The maximum zone-centre phonon frequency without LO shift of NbB (Cmcm) is to be brought to 627 cm⁻¹, within 1 cm⁻¹, by adjusting the strain along [010] under uniaxial stress. All runs use PBEsol in VASP. Results can be obtained at -1, -0.5, 0, +0.5 and +1 %. Intermediate or additional settings are not available.

A first calculation is made at -1 %, with the result 617 cm⁻¹. An extreme setting was used for the first run, and the resulting value fell short of the target. The remaining settings all lie on one side of it. Of these, 0 % came next and gave 624 cm⁻¹. A straight line through the last two runs reaches the target at about +0.43 %. The nearest available setting, +0.5 %, gives 627 cm⁻¹. The target is thereby reached within the tolerance, which ends the search after a total of three runs.